At which biaxial strain in the (11-20) plane does the volume per atom of AlSb (wurtzite) reach 29.894 Å³, within 0.030 Å³? Calculations with AM05 in SIESTA answer this. Values are available at -0.5, 0, +0.5 and +1 %. Other settings have no entries.

First run: at 0 %, 29.684 Å³. The current value is too low. The next setting is +0.5 %, because stretching a crystal usually gives it more volume. The result is 29.889 Å³. This is within the tolerance. The search ends here.